Searching sheets that contain tin for a wanted minimum direct gap

Question: which of 16 sheets that contain tin reaches a minimum direct gap of 4.51 eV, to within 0.10 eV? Candidates are run one after another with PBEsol in GPAW. Here is the mean nearest-neighbour distance for each candidate, taken from earlier calculations.

| candidate | mean nearest-neighbour distance (Å) |
|---|---|
| Pt2SnS6 | 2.396 |
| HgSnSe2 | 2.670 |
| CdSnAs2S6 | 2.303 |
| GeSnSeS | 2.538 |
| MgSnO2 | 2.045 |
| Pt2SnSe6 | 2.520 |
| Sn2Pb2P2IBr | 2.714 |
| CdSnO2 | 2.191 |
| ZrSn3S8 | 2.555 |
| SnSO4 | 1.602 |
| HfSn3S8 | 2.558 |
| ZnSnS2 | 2.417 |
| Hf3SnSe7S | 2.623 |
| Pt2SnTe6 | 2.696 |
| CdSnSb2S6 | 2.447 |
| SnPbO2 | 2.253 |

The choice is guided by earlier results for sheets that contain tin, where the minimum direct gap is mostly smaller when the mean nearest-neighbour distance is larger. A first calculation for CdSnO2 gives a minimum direct gap of 2.54 eV. The result is below the target, so the next candidate should have a smaller mean nearest-neighbour distance. SnSO4, with 1.602 Å, comes out at 4.45 eV. That fits, so the search stops with this crystal.